## Sc3AlN4 (Cmmm): finding the strain along [001] under uniaxial stress that gives the wanted volume per atom

Goal: a volume per atom of 10.78 Å³ for Sc3AlN4 (Cmmm), within 0.01 Å³, by adjusting the strain along [001] under uniaxial stress. Calculations: r2SCAN, the unnamed code. The only settings available for runs are -1, 0, +1 and +2 %.

First run: 0 %, result 10.65 Å³.

The result so far is too low. Since stretching a crystal usually gives it more volume, I moved to +2 %, which gives 10.78 Å³. This lies within the tolerance, which ends the search after two runs.